Which strain along [010] under uniaxial stress brings the transverse strain of ZnCo3F8 (P2/m) to 0.7 %, within 0.1 %? Calculations with PBE, carried out in VASP, settle this. Calculations can be run only at the settings -3, -1.5, +1.5 and +3 %.

The first run, at +3 %, gives -1.2 %. At this stage the value is too low. Because a crystal that is stretched in one direction usually shrinks across it, the search moves to +1.5 %. The result is -0.6 %. A linear estimate from the last two runs puts the target near -1.7 %. We run at -1.5 %, the closest available setting, and obtain 0.6 %. This meets the target of 0.7 % within the tolerance. The search stops after three runs.